There are 11 crystals that contain tellurium to choose from. We want a formation energy of -0.957 eV/atom, with a tolerance of 0.030 eV/atom. VASP computes one candidate at a time with PBEsol.

Below, each candidate appears with its known mean atomic mass.

```
candidate,structure,mean atomic mass (u)
ZnCd2Hg2Te5,Imm2,132.94
Hg8Te7Se,Pmm2,161.06
InAgTeSe,I2_12_12_1,107.32
VCuTeSe,Pmm2,80.26
ZnBe3Cd2Te3Se3,P31m,78.08
AlCuTe2,Pmn2_1,86.43
Sn6TeSe3S4,P1,86.07
WMo2TeO12,Cm,43.46
K2Ag8Te3Se3,Pmm2,97.55
TiMnIn2Te4,I-42m,105.36
Mg2Zn3TeS4,R3m,50.06
```

Earlier results for crystals that contain tellurium show a pattern. Those with a higher mean atomic mass mostly have a higher formation energy. This guides the choice. The first candidate is AlCuTe2. Its formation energy comes out as -0.234 eV/atom. The value is too high. We choose WMo2TeO12, whose mean atomic mass is lower, at 43.46 u. It returns -1.763 eV/atom. The last two results define a straight line. It reaches the target at a mean atomic mass of roughly 66.11 u. The nearest candidate left is ZnBe3Cd2Te3Se3, at 78.08 u, which gives -0.479 eV/atom. The result lies above the target. So we move to a lower mean atomic mass. Mg2Zn3TeS4, with 50.06 u, gives -0.858 eV/atom. The search is complete, with no crystal found. The bounds on the mean atomic mass are 43.46 u and 50.06 u. They come from the results so far together with the guiding rule. Every untried candidate lies outside them. The closest result belongs to Mg2Zn3TeS4, at -0.858 eV/atom.